**Which thickness of a film with (11-20) faces gives AlGaInAs3 (P3m1) the required ionisation energy**

PBE calculations in GPAW locate the thickness of a film with (11-20) faces that gives AlGaInAs3 (P3m1) an ionisation energy of 5.122 eV, within 0.010 eV. We can run calculations only at 4.2, 6.2, 8.3 and 10.4 Å.

The search begins at 8.3 Å, which gives 5.090 eV.
That is too low, and one run does not show which way to go, so the second run uses 4.2 Å. It gives 5.334 eV.
With the target bracketed by 4.2 Å and 8.3 Å, the next setting is 6.2 Å. It returns 5.122 eV.
The result lies within the tolerance, which ends the search after three runs.

All runs described so far appear in the table below in the order they were made.

| thickness (Å) | ionisation energy (eV) |
|---|---|
| 8.3 | 5.090 |
| 4.2 | 5.334 |
| 6.2 | 5.122 |